We determine the biaxial strain in the (010) plane at which the effective hole mass of Nb2O5 (C2/m) reaches 1.849 mₑ to within 0.004 mₑ, using HSE06 calculations performed with VASP. The available runs are restricted to settings of -2, -1, 0, +1 and +2 %.

At 0 %, the first result is 1.875 mₑ. This value is too high, and since a single run does not indicate the direction of change, a second run is made at −2 %. It gives 1.836 mₑ. A straight line through the last two runs reaches the target at approximately −1.3 %. The nearest available setting, −1 %, gives 1.852 mₑ. This value lies within the tolerance, and the search therefore ends after three runs.